Which pressure brings the Fermi velocity of Mn2CoIr (C2/m) to 2.75 ×10⁵ m/s? We accept results within 0.01 ×10⁵ m/s. Each run is done with VASP 6.6.1 at the LDA level. The geometries come from an earlier relaxation with PBEsol. Only the settings 0, 2.5, 5 and 7.5 GPa are available for runs.

The search begins at 5 GPa, with a result of 2.81 ×10⁵ m/s. This is too high. One run does not show which way to go, so we try 2.5 GPa next. It gives 2.78 ×10⁵ m/s.

A straight line through the last two runs reaches the target at about 0.0 GPa. The nearest available setting is 0 GPa, which gives 2.75 ×10⁵ m/s. The result falls within the tolerance. The search is done, with three runs in total.